### Picking from crystals of space group R-3m that contain germanium a crystal with the right mean nearest-neighbour distance

Here is the search for a mean nearest-neighbour distance of 2.499 Å, within 0.040 Å, among 15 crystals of space group R-3m that contain germanium. The mean nearest-neighbour distance was calculated for one candidate at a time, with PET-MAD-S 1.6 in UPET 0.3.1. The mean atomic mass of each candidate, which was already available, is shown in the table that follows.

| candidate | mean atomic mass (u) |
|---|---|
| CaGe2 | 62 |
| ZrTiGe2 | 71 |
| Sc2GeTe | 73 |
| HfGe5N8 | 47 |
| Si4Ge | 37 |
| Cu5Ge2 | 66 |
| Si3Ge3N8 | 30 |
| SiGe | 50 |
| Sc2GeSe | 60 |
| GeSb2Te4 | 118 |
| Ti2Ge | 56 |
| GeSnSe2 | 87 |
| Sc2GeS | 49 |
| Ge3N2 | 49 |
| ZnGeSe2 | 74 |

Past results for crystals of space group R-3m that contain germanium show the mean atomic mass and mean nearest-neighbour distance rising together for the most part, with a higher mean atomic mass generally meaning a larger mean nearest-neighbour distance. That shaped the order of the search.

First up was GeSnSe2, at 2.886 Å. Too high, so I moved to a crystal with a lower mean atomic mass, namely CaGe2 (62 u), which gave 2.706 Å. Fitting a straight line to the last two results gives a mean atomic mass of 33 u or so for the target. Among the rest, Si3Ge3N8 is closest at 30 u, and its value came to 1.831 Å. A straight line through the last two results puts the target at a mean atomic mass of about 54 u. Of those left, Ti2Ge comes nearest with 56 u, and it gave 2.506 Å. This crystal fits the target, so no further candidates needed checking.